At what biaxial strain in the (111) plane does the mean nearest-neighbour distance of Na3SbO4 (P-43n) reach 2.0477 Å, within 0.0006 Å? Calculations with r2SCAN in VASP 6.6.1 answer this. Runs are possible only at -2, -1, 0, +1 and +2 %.

The first setting tried is 0 %. It yields 2.0556 Å. Current value: too high. Because stretching a crystal usually moves its atoms apart, we move to -1 %. Result: 2.0527 Å. Assuming a straight line through the last two runs, the target falls at about -2.7 %. The nearest setting, -2 %, gives 2.0478 Å. Close enough to the target of 2.0477 Å. The search ends after three runs.